**Tuning the lattice parameter c of Se (Pbam) by share of Se replaced by S**

The aim is to find the share of Se replaced by S that gives Se (Pbam) a lattice parameter c of 2.570 Å, to within 0.010 Å. Runs with rev-vdW-DF2 in CP2K settle the question. Runs are available only at the following settings: 0, 12.5, 62.5, 75 and 100 %.

The search starts at 100 %, which gives 2.504 Å.

Since the first value, taken at one end of the available settings, was too low, the remaining candidates all lie on a single side. Next comes 62.5 %, and it gives 2.614 Å.

Drawing a straight line through the last two results puts the target near 78 %. The closest setting on offer is 75 %, and it gives 2.573 Å.

This is close enough to 2.570 Å, so no further runs are needed.